Our task is to find the biaxial strain in the (001) plane that brings the minimum direct gap of Mg3ZnO4 (Pm-3m) to 3.439 eV, within 0.010 eV. Each trial is a calculation with LDA (VWN), run in FLEUR MaX-R8.1. A different method, PBEsol, was used to relax the structures first. Only a fixed set of settings can be run: -3, -2, -1 and 0 %.

A first calculation at 0 % gives 3.364 eV. The opening run, at one extreme of the settings, fell short of the target. Because of this, only settings on one side are left. We try −2 % next and obtain 3.532 eV. The last two runs define a straight line. It meets the target at about −0.9 %, so we take the nearest setting, −1 %. The result is 3.446 eV. The result lies within the tolerance, so no further runs are needed.